I looked for a substitution energy of 1.10 eV, within 0.06 eV, among 11 point defects in crystals that contain carbon. Each candidate was calculated in turn, using SevenNet-l3i5 in SevenNet 0.13.0. Earlier calculations give the change in volume per atom for each candidate:

```
candidate	crystal structure	defect	change in volume (%)
HfNbCN	R3m	W-doped, cell of 28 atoms	-0.078
SiSnC2	P3m1	Bi-doped, cell of 36 atoms	1.382
WSiC2	P3m1	Cr-doped, cell of 32 atoms	-0.624
Si3Sn2C	P3m1	Co-doped, cell of 24 atoms	-1.597
VSi3C4	P3m1	B-doped, cell of 32 atoms	1.317
TaMoCN	P3m1	Bi-doped, cell of 32 atoms	3.019
TaNbC	P3m1	B-doped, cell of 27 atoms	0.481
Zr4HfC2N3	Cm	O-doped, cell of 30 atoms	-0.460
Zr3HfC4	Pm-3m	Ti-doped, cell of 32 atoms	-1.331
TiNbAlC	P-3m1	W-doped, cell of 32 atoms	-0.547
TiNb4AlC2	P-6m2	Cd-doped, cell of 32 atoms	0.803
```

Earlier results help here. For point defects in crystals that contain carbon, those with a larger change in volume per atom mostly show a higher substitution energy. So the change in volume per atom guides the search. Bi-doped SiSnC2 came first, with a result of 1.77 eV. Too high. Next was Cd-doped TiNb4AlC2, with a smaller change in volume per atom of 0.803 %. The result was 1.07 eV. That matches 1.10 eV within the tolerance. This is the one. It took two runs.